## Tuning the uniaxial stress of NaLaMn2O6 (P4/mmm) by strain along [110] under uniaxial stress

I want the strain along [110] under uniaxial stress at which the uniaxial stress of NaLaMn2O6 (P4/mmm) reaches -3.036 GPa, within 0.500 GPa. I calculate it with PBEsol in VASP 6.6.1. Only -1.6, -0.8, +0.8 and +1.6 % can be computed, so I stay with those.

The first run, at +0.8 %, gives 2.101 GPa. The value so far is too high. Since more stretching needs more tensile stress, I moved to -0.8 %, which gave -2.181 GPa. Closer, not there yet. I continue to -1.6 % and get -4.434 GPa. The search ends without a match. -1.6 % and -0.8 % are neighbouring settings whose results bracket -3.036 GPa, yet both miss the tolerance. I keep -0.8 % as the closest, at -2.181 GPa. Interpolating linearly, -3.036 GPa would be reached at about -1.10 %.